This search looked for a crystal among 11 crystals that contain silicon whose Young's modulus was 84.2 GPa to within 7.0 GPa. Each candidate was calculated separately with MACE-MPA-0 in MACE 0.3.16.

Values of volume per atom for each candidate, taken from earlier calculations, were as follows.

```
candidate,structure,volume per atom (Å³)
ZrMoSi4,F222,15.03
Si3N4,Fd-3m,8.52
Ga2Si2O7,C2/c,11.43
YMn6SiGe2Sn3,P-6m2,16.19
Co7Si4,P-6m2,11.44
Si3Ge5C2,R3m,17.69
Co3Pd2MoSi3,Amm2,12.39
In2Si3O9,P6_3/mcm,12.82
MgZn3Si4O12,C2,11.63
HfSi2O6,C2/c,12.96
Ni4SiSn3,Pm,15.74
```

Candidates were picked using a trend seen in earlier results for crystals that contain silicon, where those with a larger volume per atom mostly showed a lower Young's modulus.

1. The first calculation, for In2Si3O9, gave 119.8 GPa.
2. Since the last result exceeded the target, HfSi2O6 was tried next, as its volume per atom of 12.96 Å³ was larger. It gave 137.2 GPa.
3. Against the rule of thumb, the value for HfSi2O6 lay further from the target, so volume per atom was not all that counted. More candidates followed. To bring the value down toward the target, ZrMoSi4 was taken next for its larger volume per atom of 15.03 Å³. The result was 260.4 GPa.
4. The result for ZrMoSi4 moved away from the target, against the rule of thumb, so volume per atom was not all that counted. The search continued. Being too high, the value called for a crystal with a larger volume per atom. YMn6SiGe2Sn3, at 16.19 Å³, was chosen and gave 172.8 GPa.
5. A straight line through the last two results gave about 17.36 Å³ for the volume per atom at the target. The candidate left closest to this was Si3Ge5C2, at 17.69 Å³, and it gave 87.9 GPa.

With a result within the tolerance around the target of 84.2 GPa, this crystal was taken as the match after five runs.